# The effective electron mass of crystals of four elements: a targeted search

Calculations with PBEsol in VASP 6.6.1 are used to identify which of 9 crystals of four elements has an effective electron mass of 0.388 mₑ, within 0.030 mₑ. The candidates are treated one at a time.

Earlier calculations provide the band gap for each candidate, as given in the following table.

| candidate | structure | band gap (eV) |
|---|---|---|
| SrSc2ZrO6 | P2_1/c | 3.03 |
| Al2Ga2SbAs3 | Fmm2 | 0.57 |
| MgZnCd4S6 | P3m1 | 1.34 |
| Zn5CdTe2S4 | Cm | 0.70 |
| Zr2HfGeO8 | P-4m2 | 1.11 |
| CaLiAgS2 | I-4m2 | 0.67 |
| Zn3BeCd3Se7 | R3m | 0.79 |
| Mg4GeSnO8 | P3m1 | 2.63 |
| CsNbWO6 | Imma | 2.79 |

Within crystals of four elements, earlier results show a larger effective electron mass mostly accompanying a larger band gap, which guides the selection. Starting with Al2Ga2SbAs3, the calculation gives an effective electron mass of 0.128 mₑ. The result lies below the target. Moving to a larger band gap, the next candidate is MgZnCd4S6, at 1.34 eV, and it gives 0.153 mₑ. With the value too low, Mg4GeSnO8 is chosen next for its larger band gap of 2.63 eV. Its result is 0.355 mₑ. A straight line through the last two results puts the target at a band gap of about 2.84 eV. Of the remaining candidates, CsNbWO6 comes nearest (2.79 eV), and it gives 0.787 mₑ. After four runs, no crystal satisfying the criterion has been found. The results obtained and the rule that directed the search indicate a band gap in the range from 2.63 eV to 2.79 eV for the wanted crystal. No candidate that has not yet been tried lies in this range. The nearest value recorded is 0.355 mₑ, for Mg4GeSnO8.